The mean nearest-neighbour distance of YScAl2N4 (Pmm2) should come to 2.106 Å, within 0.002 Å. I search over the biaxial strain in the (001) plane, with PBE in VASP. Only -3, -2, -1 and 0 % can be computed, so I stay with those.

The first run, at 0 %, gives 2.112 Å. The value so far is too high. Since stretching a crystal usually moves its atoms apart, I moved to -2 %, which gave 2.092 Å. The last two points, joined by a straight line, put the target near -0.6 %. Closest available: -1 %. It gives 2.102 Å. I found no setting within the tolerance. Between the neighbours -1 % and 0 % the result passes 2.106 Å, at about -0.6 % if I draw a straight line. The nearer of the two is -1 %, with 2.102 Å.